For ZrO2 (P4_2/nmc), we look for the pressure at which the elastic constant C44 comes to 48.9 GPa, allowing 2.0 GPa either way. We use PBEsol in VASP 6.6.1 for each calculation. One practical point before we go on: calculations can be done only at 0, 5, 10, 15 and 20 GPa.

The calculation at 0 GPa comes first and gives 34.2 GPa. Here is what we know so far: the first run used the end of the range, and its value is too low. The remaining settings all lie on one side of it. Trying 5 GPa next, we get 48.6 GPa. This falls within the tolerance, so the search is finished.